The target is a uniaxial stress of 9.3 GPa for NbN (NiAs type), within 0.9 GPa. We calculate with HISS in the unnamed plane-wave code to locate the strain along [1-100] under uniaxial stress that gives it. Runs are available at -1.5, -0.75, +0.75 and +1.5 % and at no other setting.

The search begins at -1.5 %, which gives -9.8 GPa. With the value too low, the study turns to the side that the physics favours, because more stretching needs more tensile stress. It runs -0.75 % and obtains -4.8 GPa.

The linear estimate from the last two runs points to about +1.36 %, so we run at +1.5 %, the closest available setting. It yields 9.1 GPa. The value is close enough to the target, so the search concludes after three runs.